# Maximum instantaneous d-shell moment of Sr2CuO3 (Immm) as a function of share of O replaced by S

Using w2dynamics 1.1.5 on the bands of Quantum ESPRESSO 7.5 with PBEsol+DMFT, runs for Sr2CuO3 (Immm) at different values of share of O replaced by S are made until the maximum instantaneous d-shell moment comes within 0.02 μB of 0.51 μB. Structures were relaxed beforehand with r2SCAN. DMFT describes the paramagnet at 600 K. We can run at 0, 33.3, 66.7 and 100 %, with nothing in between.

At 0 %, the first calculation returns 0.76 μB.
With the starting run at the edge of the range and its value too high, all remaining candidates lie on one side. Result for 66.7 %: 0.41 μB.
Drawing a straight line through the two latest results puts the target at about 48 %, so 33.3 % is used as the nearest available setting. Result: 0.50 μB.
33.3 % gives 0.50 μB, which meets the target of 0.51 μB. That ends the search, after three runs.